## On finding a specified ionisation energy among films with (100) faces

One of 10 films with (100) faces is to be identified whose ionisation energy comes to 4.19 eV, within 0.10 eV. The candidates are calculated in turn with RPBE in VASP 6.6.1. Structural relaxation preceded the calculations and was carried out with PBE. From earlier calculations, the band gap of the candidates is as follows.

```json
[
  {"candidate": "Pb6SeS5(100)", "crystal structure": "C2/m", "film": "19.2 Å", "band gap (eV)": 0.438},
  {"candidate": "AlIn2SbAs2(100)", "crystal structure": "Imm2", "film": "4.4 Å", "band gap (eV)": 1.351},
  {"candidate": "LaCuSO(100)", "crystal structure": "P4/nmm", "film": "4.0 Å", "band gap (eV)": 1.379},
  {"candidate": "Si5Ge(100)", "crystal structure": "I-4m2", "film": "7.8 Å, H-capped", "band gap (eV)": 1.274},
  {"candidate": "SiGeO4(100)", "crystal structure": "Cmmm", "film": "15.3 Å", "band gap (eV)": 2.577},
  {"candidate": "BaZnPF(100)", "crystal structure": "P4/nmm", "film": "6.3 Å", "band gap (eV)": 0.894},
  {"candidate": "GaIn4As5(100)", "crystal structure": "Imm2", "film": "8.6 Å", "band gap (eV)": 0.899},
  {"candidate": "Al2O3(100)", "crystal structure": "C2/m", "film": "11.6 Å", "band gap (eV)": 4.317},
  {"candidate": "Si2GeC(100)", "crystal structure": "Pmn2_1", "film": "8.6 Å", "band gap (eV)": 0.404},
  {"candidate": "HfO2(100)", "crystal structure": "P4_2/nmc", "film": "3.6 Å", "band gap (eV)": 3.900}
]
```

For films with (100) faces, previous calculations indicate that the ionisation energy is mostly higher where the band gap is larger. The candidates are selected on this basis.

The first candidate is BaZnPF(100), whose ionisation energy comes out as 3.62 eV.

Too low a result calls for a larger band gap. The candidate LaCuSO(100), at 1.379 eV, gives 4.13 eV.

The crystal thus meets the target of 4.19 eV, and no further candidate is examined.